Which of 14 crystals that contain iron has a transverse speed of sound of 2.793 km/s, within 0.070 km/s? Each candidate is calculated in turn. The calculations use MACE-MPA-0 in MACE. For all candidates, the mean atomic mass is known in advance. The values follow.

| candidate | structure | mean atomic mass (u) |
|---|---|---|
| Cr4Fe3RuN2 | I4/mmm | 50 |
| Fe2Ni3Pt | P4/mmm | 80 |
| Fe3Ge | Cu3Au type | 60 |
| Ti2FeRu | P4/mmm | 63 |
| MnFe2Ni7Pt2 | Pmmm | 81 |
| Ga2Fe3Mo3 | R-3m | 74 |
| Mn2CdFe4Pb | R-3m | 82 |
| ZnCdFeNi | Pmm2 | 73 |
| Ta4Fe4BiSb3 | P-43m | 127 |
| TaFeO4 | P2_1/c | 50 |
| Fe3Ni4Ir2 | Fmm2 | 87 |
| FeCu | P4/mmm | 60 |
| FeMoP2 | P-3m1 | 53 |
| ZrAlFe4 | Pmma | 57 |

Earlier results for crystals that contain iron show a trend. Those with a higher mean atomic mass mostly have a lower transverse speed of sound. This guides the choice. The rule applies only to crystals that contain iron.

The first candidate is MnFe2Ni7Pt2. Its transverse speed of sound comes out at 3.054 km/s.

The result is too high. Next comes Fe3Ni4Ir2, with a higher mean atomic mass of 87 u. Its value is 2.817 km/s.

This crystal is the one sought. The search ends.